## Search among films that contain strontium for a set ionisation energy

Using GPAW with PBE0@PBE, candidates among 9 films that contain strontium are calculated one by one until one has an ionisation energy of 7.260 eV, within 0.100 eV. Before these calculations, all structures had been relaxed using PBEsol. The table below gives the band gap of the candidates as found in earlier calculations.

```
candidate       crystal structure                     film  band gap (eV)
Sr2MgH6(10-10)              P-3m1                   14.1 Å           3.13
BaSrTe2(110)                    –  10 Å, Sr at the surface           3.12
BaSrZr2O6(100)              I-42m                    8.7 Å           5.98
SrSnS3(010)                  Pnma                    5.8 Å           3.34
Sr2SO(11-20)                 R-3m                    5.9 Å           3.35
NaSrAs(10-10)               P-62m                   20.2 Å           1.74
SrCaO4(100)                  I422                   12.1 Å           4.74
BaSrO2(110)                P4/mmm                   10.7 Å           3.93
Sr2MgB2O6(100)               C2/m                   11.8 Å           5.58
```

Among films that contain strontium, a larger band gap mostly goes with a higher ionisation energy, according to earlier results. The choice follows this. Starting with BaSrO2(110), the ionisation energy comes out at 4.616 eV. To bring the value up, BaSrZr2O6(100) is chosen (band gap 5.98 eV, larger). Result: 7.332 eV. It meets the target of 7.260 eV. This is the crystal sought.